This entry tracks the search for the biaxial strain in the (001) plane that brings the strain normal to the plane of V3Mn3Sn2 (Amm2) to −0.77 %, within 0.20 %, using PBEsol calculations in VASP 6.6.1. We only have calculations at -1.6, -0.8, +0.8 and +1.6 %, so those are the settings to choose from.

Starting at +1.6 %, we get −1.54 %.
The value so far is too low. Since a crystal that is stretched in a plane usually gets thinner across it, the next setting to try is +0.8 %, which gives −0.76 %.
This lands within the tolerance around the target of −0.77 %, so no further runs are needed.
An interpolation between the runs puts the exact value of −0.77 % at about +0.810 %.